We sought the thickness of a film with (100) faces at which the mean nearest-neighbour distance of TaWMo (I4mm) reaches 2.733 Å, within 0.001 Å, using EAM calculations in LAMMPS. Runs can be carried out only at 4.8, 6.4, 7.9 and 9.5 Å, with no intermediate settings.

Starting at 9.5 Å, we obtain 2.743 Å.

With the first run placed at one end of the range of settings and its result too high, all remaining candidates lie on a single side. Among them, 7.9 Å comes next, and it gives 2.742 Å.

This moves toward the target without reaching it, and the next run, further on at 6.4 Å, yields 2.738 Å.

The last step went in the right direction but not far enough, so we continued further to 4.8 Å, which gives 2.733 Å.

The value is within the tolerance, which ends the search.